This search looks for the biaxial strain in the (0001) plane at which the volume per atom of Cd2SeS (P3m1) equals 26.642 Å³, with a tolerance of 0.030 Å³. The calculations are done with PBEsol in Quantum ESPRESSO. No setting other than -1, -0.5, 0, +0.5 and +1 % is available for a run.

At 0 %, the starting point, the result is 26.491 Å³. So far the result is too low. It is known that stretching a crystal usually gives it more volume. The search therefore moves to +1 %, which gives 26.777 Å³. A straight line through the last two runs reaches the target at about +0.53 %. The nearest available setting is +0.5 %, which gives 26.633 Å³. The search ends here, after three runs. The result is within the tolerance.